### Adjusting the thickness of a film with (111) faces to reach a wanted work function in NiW3 (Cu3Au type)

The task is to find the thickness of a film with (111) faces that brings the work function of NiW3 (Cu3Au type) to 5.112 eV, within 0.005 eV. Each run is a calculation with PBEsol in Quantum ESPRESSO 7.5. The allowed settings are 4.5, 6.7, 8.9 and 11.2 Å, and no others.

Step 1: run at 11.2 Å. The value is 5.122 eV. The first setting lies at the end of the range. Its value is too high. So the search continues on the one side that is left, with 6.7 Å. This gives 5.085 eV. The target is enclosed by the runs at 6.7 Å and 11.2 Å. A run at 8.9 Å, inside this range, gives 5.110 eV. The tolerance is met. The search took three runs.